Using PBEsol in GPAW 26.7.0, the volume per atom of TiSi2C3 (P3m1) is calculated at several values of the biaxial strain in the (0001) plane until it comes to 10.84 Å³, within 0.02 Å³. Possible runs are restricted to the settings -2.25, -1.5, -0.75 and 0 %.

We start at 0 % and obtain 11.22 Å³.
So far the result is too high. From physics we know that stretching a crystal usually gives it more volume. Following that, the next run is at -0.75 %, which gives 11.08 Å³.
A linear estimate through the two latest runs points to about -2.04 %. Taking the nearest setting, -2.25 %, we obtain 10.83 Å³.
That is close enough to the target 10.84 Å³, and the search ends after three runs.